Finding a crystal with a given volume per atom among crystals that contain tellurium

Aim: among 9 crystals that contain tellurium, find one with a volume per atom of 23.8 Å³, within 0.4 Å³. Candidates are calculated one by one with LDA in VASP 6.6.1. Candidates with their known mean atomic mass:

| candidate | mean atomic mass (u) |
|---|---|
| GaTe (P6_3/mmc) | 99 |
| Nb2Te (P-3m1) | 104 |
| YCoTeSe (P3m1) | 89 |
| Cd4TeS3 (P-43m) | 84 |
| GeBi2Te4 (I-4m2) | 143 |
| CaMg2Te3 (P-3m1) | 79 |
| CaTe (CsCl type) | 84 |
| Li2TeH2O (Pm) | 27 |
| GeSnTe2 (R3m) | 112 |

The choice of candidate relies on earlier results for crystals that contain tellurium, in which a higher mean atomic mass mostly came with a larger volume per atom. Starting with CaTe, the volume per atom comes out as 27.8 Å³. The result is too high. The next candidate is CaMg2Te3, with a lower mean atomic mass of 79 u. It gives 26.7 Å³. A lower mean atomic mass should lower the result. Candidate Li2TeH2O (27 u) gives 12.4 Å³. Search ended without a match after three runs. From the results so far and the search rule, the wanted crystal should have a mean atomic mass between 27 u and 79 u, but no untried candidate falls in that range. Closest result: CaMg2Te3, at 26.7 Å³.